For MgZnSe2 (R3m), what biaxial strain in the (10-10) plane gives a minimum direct gap of 1.433 eV within 0.010 eV? Calculations with PBEsol, done in the unnamed code, will tell us. Only a fixed set of settings is available for the runs, namely 0, +0.8, +1.6 and +2.4 %.

To start, we try 0 %, which gives 1.581 eV. We started at the edge of the range of settings. That result was too high, which left only the settings on one side as candidates. Of these, +0.8 % came next, with a result of 1.505 eV. From a linear estimate based on the last two runs, about +1.56 % should reach the target. The closest setting available is +1.6 %, giving 1.428 eV. That is close enough to the target of 1.433 eV, and no further runs were needed. In total the search took three runs.